Which of 10 crystals of space group Pmmn has a maximum zone-centre phonon frequency without LO shift of 589.1 cm⁻¹, within 20.0 cm⁻¹? We calculate the maximum zone-centre phonon frequency without LO shift one candidate at a time with PBEsol in VASP. For each candidate, the mean nearest-neighbour distance from earlier calculations is as follows.

```
candidate,mean nearest-neighbour distance (Å)
MgCdO2,2.1456
Ta2Se5,2.3815
AlNi,2.4601
NiAg5Sn2,2.8082
NaTa3O8,1.9042
ZnSnO2,2.1394
CaYb,3.7723
ZnPbS2,2.5537
Ru3Sb,2.6727
NaCd,3.1373
```

For crystals of space group Pmmn, earlier calculations suggest that the mean nearest-neighbour distance and the maximum zone-centre phonon frequency without LO shift tend to move in opposite directions: a larger mean nearest-neighbour distance mostly means a lower maximum zone-centre phonon frequency without LO shift. That guides which candidate to try.

The search begins with NaTa3O8. Its maximum zone-centre phonon frequency without LO shift is 990.6 cm⁻¹.

Being too high, this points towards a larger mean nearest-neighbour distance. The candidate NiAg5Sn2, with a mean nearest-neighbour distance of 2.8082 Å, gives 179.2 cm⁻¹.

A straight line through the last two results puts the target at a mean nearest-neighbour distance of about 2.3515 Å. Of the candidates left, Ta2Se5 comes nearest (2.3815 Å), and it gives 344.8 cm⁻¹.

Below the target. ZnSnO2 has a smaller mean nearest-neighbour distance, 2.1394 Å, and gives 499.6 cm⁻¹.

No candidate left to try has a mean nearest-neighbour distance between 1.9042 Å and 2.1394 Å, which is where the results so far and the search rule place the wanted crystal. The search therefore ends without finding it. For reference, the closest value was 499.6 cm⁻¹, for ZnSnO2.